### Adjustment of biaxial strain in the (001) plane to a target density in MnIn2O4 (spinel)

The question is at which biaxial strain in the (001) plane the density of MnIn2O4 (spinel) reaches 6.209 g/cm³, within 0.008 g/cm³. It is answered by calculations with PBE in Quantum ESPRESSO. At settings other than -1.5, -0.75, 0, +0.75 and +1.5 %, no runs could be done.

The calculation at 0 % serves as a starting point and gives 6.127 g/cm³. It is known that stretching a crystal usually lowers its density. With the current value too low, the search therefore moves to -0.75 %, where the result is 6.167 g/cm³.

A straight line through the last two runs reaches the target at about -1.54 %. The nearest available setting is -1.5 %, which gives 6.208 g/cm³. The deviation from the target is now within the tolerance, and the search is concluded.

For reference, the complete sequence of runs is given below.

| strain (%) | density (g/cm³) |
|---|---|
| 0 | 6.127 |
| -0.75 | 6.167 |
| -1.5 | 6.208 |